Using LDA in SIESTA, I searched for the biaxial strain in the (001) plane at which NiPd2PtSi4 (Pm) has a strain normal to the plane of -1.560 %, within 0.200 %. My runs can be set up at -1.5, -0.75, +0.75 and +1.5 % and nowhere else.

A first calculation at +0.75 % gives -0.814 %.

The current value is too high. From physics, a crystal that is stretched in a plane usually gets thinner across it. The next setting is therefore +1.5 %, and there the value is -1.601 %.

That result lies close enough to the target of -1.560 %, and the search stops after two runs.

An interpolation between the runs gives about +1.461 % for exactly -1.560 %.